The aim here is to find the share of Ga replaced by In at which AlGa4As4P (Imm2) has a lattice parameter c of 5.62 Å, give or take 0.02 Å. Each run uses PBEsol in VASP 6.6.1. Runs can be done only at 0, 25, 50, 75 and 100 %, and at no other settings.

Run one is at 75 % and comes out at 5.88 Å. Since the result is above the target and one run cannot show the way, the next run is at 50 %. It comes out at 5.80 Å. Still not far enough, although the direction was right. At 0 %, the result is 5.61 Å. That is within tolerance of the target, so the search stops here after three runs. For exactly 5.62 Å, interpolating between the runs gives a setting of about 2.6 %.